For 12 crystals of three elements, the question is which one reaches an effective hole mass of 4.731 mₑ within 0.100 mₑ. One candidate after another is calculated with r2SCAN, using VASP 6.6.1. For each candidate, the band gap is known from earlier calculations and is given here.

| candidate | structure | band gap (eV) |
|---|---|---|
| RbNbN2 | R-3m | 1.099 |
| YNbO4 | I-4m2 | 2.299 |
| Cd4Te3Se | Cm | 0.922 |
| AgSbS2 | C2/c | 1.585 |
| CaZnO2 | P-6m2 | 1.254 |
| ZrGeO4 | I-4m2 | 3.623 |
| Al6As5P | Cm | 1.776 |
| KTlI2 | P-3m1 | 3.422 |
| Li2ZrN2 | P-3m1 | 2.111 |
| AgTcO4 | I4_1/a | 1.696 |
| Hf3Ge3N8 | P-6 | 2.042 |
| LiBiO2 | R-3m | 1.540 |

For crystals of three elements, earlier results indicate that the effective hole mass is mostly larger where the band gap is larger. This trend guides the choice.

The search starts with AgSbS2, whose effective hole mass is found to be 1.123 mₑ. Because the last result is too low, ZrGeO4 is chosen next for its larger band gap, 3.623 eV. It yields 4.667 mₑ. That crystal meets the target of 4.731 mₑ, and the search stops here.